Using RPBE in VASP 6.6.1, I search for the strain along [001] under uniaxial stress at which the basal-plane product of resistivity and mean free path of NbH2 (fluorite) equals 7.8 ×10⁻¹⁶ Ω m², within 0.1 ×10⁻¹⁶ Ω m². Before these calculations, I relaxed the crystal structures with PBEsol. For this question, I am limited to -2.4, -1.2, +1.2 and +2.4 %.

I begin at +1.2 %, which gives 8.3 ×10⁻¹⁶ Ω m². The value so far is too high, but I do not yet know which way to go. A second run at -2.4 % gives 7.6 ×10⁻¹⁶ Ω m². From the last two runs, a straight line suggests about -1.4 %. I take -1.2 %, the nearest available setting, which gives 7.8 ×10⁻¹⁶ Ω m². This is within the tolerance, so the search ends here.